# Picking a crystal from the crystals that contain molybdenum by its density

I want to find which of 12 crystals that contain molybdenum has a density of 9.2 g/cm³, within 0.2 g/cm³. I calculate the density for one candidate at a time with PBE in VASP. The mean atomic mass is already known for every candidate and is listed below.

```
candidate           mean atomic mass (u)
RuMoN2 (R-3m)                       56.3
Al10NiMo (P312)                     35.4
Ni2Pt2MoSi4 (P3m1)                  79.5
PdPt2Mo3Si3 (P3m1)                  96.5
LiMoP2O8 (P2_1/c)                   24.4
Mo2AlC (P6_3/mmc)                   57.7
AlMo4Se8 (R3m)                      80.2
TiMo (Imma)                         71.9
VMoB2 (I4_1md)                      42.1
TiVMoSi6 (P2)                       40.4
ZrMo4N5 (Immm)                      54.5
Cr2MoN3 (Immm)                      40.3
```

I go by a trend among crystals that contain molybdenum: a higher mean atomic mass usually comes with a higher density.

I started with Ni2Pt2MoSi4 and got 8.7 g/cm³.

Too low. I moved to AlMo4Se8, whose mean atomic mass is higher (80.2 u), and got 6.4 g/cm³.

The rule of thumb fails for AlMo4Se8: the result moved away from the target. There is more to it than the mean atomic mass. To bring the value up I chose PdPt2Mo3Si3, whose mean atomic mass of 96.5 u is higher. Its result is 9.1 g/cm³.

Close enough to 9.2 g/cm³. This is the one.